For 11 crystals of two elements, a Debye temperature of 511.14 K is sought, within 20.00 K. One candidate at a time is calculated, using optB88-vdW in SIESTA.

Known values of mean atomic mass are given for all candidates in the following table.

| candidate | mean atomic mass (u) |
|---|---|
| SiO2 (P4_2/mnm) | 20 |
| ZnSe (R3m) | 72 |
| HgTe (NiAs type) | 164 |
| IrO2 (I4_1/amd) | 75 |
| CdSe (zinc blende) | 96 |
| NbP (I4_1md) | 62 |
| NaBr (rock salt) | 51 |
| TaTe4 (P4/mcc) | 138 |
| CdF2 (fluorite) | 50 |
| TiO2 (P4_2/mnm) | 27 |
| AlNi (CsCl type) | 43 |

Earlier results are available for crystals of two elements. They show that those with a higher mean atomic mass mostly have a lower Debye temperature, and the candidates are chosen accordingly. The first candidate is ZnSe. Its Debye temperature comes out as 261.23 K. This is too low. So a crystal with a lower mean atomic mass is taken next: AlNi, with 43 u. It gives 503.59 K. With this crystal, the search is complete after two runs.